Calculations with LDA in CP2K are used to determine the biaxial strain in its plane at which the work function of SnTeSe (single layer) equals 5.480 eV, within 0.010 eV. Calculations can be carried out at the following settings only: 0, +1, +2 and +3 %.

The search is begun at +3 %, where 5.643 eV is found. At the first setting, which lies at one end of those available, the value is too high. It follows that the next candidate is +1 %. This run gives 5.483 eV. This is within the tolerance, and the search is ended.